The aim is to find the biaxial strain in the (100) plane at which Ta2NbSi6 (C222) has a density of 7.918 g/cm³, within 0.020 g/cm³. Each run is a PBE calculation in GPAW. The available settings are -1.6, -0.8, 0, +0.8 and +1.6 %, and no others can be run.

The first run, at +0.8 %, gives 7.717 g/cm³.
So far the result is too low. It is known that stretching a crystal usually lowers its density. This points to 0 % as the next setting, which gives 7.816 g/cm³.
A linear estimate from the last two runs points to about -0.82 %. The closest setting on offer is -0.8 %. It gives 7.916 g/cm³.
This is within the tolerance, and the search ends after three runs.